The aim is to find the pressure for which AlRu (CsCl type) has a lattice parameter a of 2.987 Å, to within 0.003 Å. Calculations with PBE, carried out in CP2K 2026.2, serve this purpose. For this purpose, computations are limited to the values 0, 3, 6 and 12 GPa.

At 0 GPa, the first run produces a value of 3.007 Å. It is known that pressure usually shortens the lattice parameters. As the value at this stage is too high, the search proceeds to 6 GPa, which gives 2.979 Å. A straight line through the last two runs reaches the target at about 4.3 GPa. The nearest available setting is 3 GPa, which gives 2.993 Å. The settings 3 GPa and 6 GPa are adjacent among those available, and the target of 2.987 Å lies between their results, yet neither result falls within the tolerance. The closer of the two is 3 GPa, with 2.993 Å. Linear interpolation between the two results places the target at about 4.3 GPa.